# Crystals of space group Pmn2_1 screened for a wanted band gap

The aim was to find, among 13 crystals of space group Pmn2_1, a crystal with a band gap of 0.99 eV within 0.08 eV. Calculations used WC in FLEUR MaX-R8.1, one candidate after another. Structural relaxation had been done with PBEsol before these calculations. The table gives the mean atomic mass, known beforehand for all candidates.

```
candidate  mean atomic mass (u)
ScBN2                      20.9
SnSiO4                     35.1
GaAlAs2                    61.6
TaNiSiGe                   85.1
Pb2SeS                    131.4
NiPtSiGe                   88.6
HfNiSiGe                   84.5
MgZnO2                     30.4
Sn2SeS                     87.1
GaPt2Sb                   145.4
NiPtSi2                    77.5
AlCuTe2                    86.4
SiGeO4                     27.5
```

For crystals of space group Pmn2_1, earlier results show that the band gap is mostly smaller where the mean atomic mass is higher. The search made use of this.

For GaPt2Sb, the first candidate, the band gap is 0.00 eV.

The result falls short of the target. NiPtSiGe, with its lower mean atomic mass of 88.6 u, gives 0.00 eV.

The value is too low. The next candidate, GaAlAs2, has a lower mean atomic mass of 61.6 u and gives 0.98 eV.

The result is within the tolerance, so the search ends with this crystal after three runs.